This study searches among 11 phosphorus-doped crystals for one with a substitution energy of −0.96 eV, to within 0.20 eV, calculating candidates one by one with PBEsol in the unnamed code.

The change in volume per atom of each candidate is already known from earlier calculations and is listed in the table below.

```
candidate  crystal structure                     defect  change in volume (%)
Si3Ge3SnC               Pmm2  P-doped, cell of 32 atoms                   3.4
SrCaRu2O6               Amm2  P-doped, cell of 30 atoms                   4.8
Si5Ge6Pb                P3m1  P-doped, cell of 36 atoms                  −0.3
Mg2ZnCdO4               P3m1  P-doped, cell of 32 atoms                   3.2
SnO2                    Pbcn  P-doped, cell of 24 atoms                   7.8
V5S4                    I4/m  P-doped, cell of 27 atoms                   0.2
VSiC2                   P3m1  P-doped, cell of 48 atoms                  −0.4
Nb3Te                  Pm-3n  P-doped, cell of 32 atoms                  −1.5
CoPtO2                  R-3m  P-doped, cell of 28 atoms                   3.3
RuB2                    Pmmn  P-doped, cell of 24 atoms                   3.7
ScB2                  P6/mmm  P-doped, cell of 24 atoms                   2.5
```

In earlier results for phosphorus-doped crystals, candidates with a larger change in volume per atom have mostly had a higher substitution energy. This is used here to narrow the choice.

Starting with P-doped SrCaRu2O6, we obtain 5.04 eV. The value is above the target. The next candidate therefore has a smaller change in volume per atom: P-doped Nb3Te, at −1.5 %, gives −0.94 eV. This crystal is therefore the one that was looked for, and the search ends here.